For SiSn (P-6m2), the volume per atom should reach 27.720 Å³, within 0.030 Å³. The task is to find the biaxial strain in the (0001) plane at which this happens. Each run is a GFN1-xTB calculation in tblite. Results can be computed for 0, +0.75, +1.5 and +2.25 %, but not for any other setting.

The first calculation is at 0 %. The result is 27.260 Å³. So far the result is too low. Since stretching a crystal usually gives it more volume, the next setting should be +0.75 %. The run with +0.75 % gives 27.485 Å³. I drew a straight line through the last two results. It meets the target at about +1.53 %. The nearest setting is +1.5 %, which gives 27.711 Å³. The result of 27.711 Å³ is within the tolerance. So the target is reached at +1.5 %. The search needed three runs.